Finding the biaxial strain in the (100) plane at which WMoSi4 (P2) reaches a target density

Goal: find the biaxial strain in the (100) plane that gives WMoSi4 (P2) a density of 7.97 g/cm³, to within 0.01 g/cm³. Method: PBEsol in GPAW 26.7.0. Runs are possible only at 0, +0.5, +1 and +1.5 %.

Starting at 0 % gives 8.15 g/cm³. So far the value is too high. Physics helps here: stretching a crystal usually lowers its density. The next run therefore uses +0.5 % and gives 8.09 g/cm³. The last two runs define a straight line. It meets the target at roughly +1.50 %. At +1.5 %, the nearest setting, we get 7.97 g/cm³. The tolerance is met, and no further run is needed.